Fe2NiPt5 (I4/mmm): adjusting biaxial strain in the (001) plane to reach a set mean nearest-neighbour distance

Task: find the biaxial strain in the (001) plane at which the mean nearest-neighbour distance of Fe2NiPt5 (I4/mmm) reaches 2.685 Å, within 0.003 Å. Calculations with PBEsol in the unnamed plane-wave code answer this. The available settings are -3.6, -2.4, -1.2 and 0 %, and nothing in between can be run.

Run one: −1.2 %, giving 2.678 Å. The value so far is too low. Since stretching a crystal usually moves its atoms apart, the next setting is 0 %. It gives 2.686 Å. This lies within the tolerance. Done in two runs.